The task is to determine at which biaxial strain in the (0001) plane the strain normal to the plane of Pt2TeSe3 (P-3m1) comes to 6.41 % within 0.50 %. Each run is an r2SCAN+D3(BJ) calculation in VASP 6.6.1. In this exercise the calculations can be carried out only at the settings -2, -1, +1 and +2 %, so the answer must be chosen from among these values.

At +1 %, the starting point, the result is −1.90 %. At this stage the value is too low. It is known that a crystal that is stretched in a plane usually gets thinner across it, and so the setting −1 % should bring the value closer to the target. The run gives 2.09 %. From a linear estimate through the last two runs, the target should lie near −3.2 %. The closest setting on offer is −2 %, which gives 6.08 %. At −2 % we obtain 6.08 %, within the tolerance of the target, and the search is complete after three runs.